Which biaxial strain in the (0001) plane brings the mean nearest-neighbour distance of Ba2BiSbO6 (R-3) to 2.1783 Å? We accept anything within 0.0008 Å. To find out, we run PET-MAD-S 1.6 in UPET. The catch is that runs exist for -1, -0.5, 0, +0.5 and +1 % and for nothing in between.

First try: +1 %. That gives 2.1934 Å. The value came out too high. What we know is that stretching a crystal usually moves its atoms apart. So +0.5 % is the sensible next step. It gives 2.1884 Å. Draw a straight line through the last two runs. It hits the target at about -0.51 %. The nearest setting we can use is -0.5 %, and it gives 2.1797 Å. The value improved but has not reached the target. So we continue to -1 %, which gives 2.1757 Å. Look at -1 % and -0.5 %, which sit next to each other. The target 2.1783 Å falls between their results. But neither one is close enough. Of the two, -0.5 % comes closest, at 2.1797 Å. Drawing a line between them, we would hit the target near -0.67 %.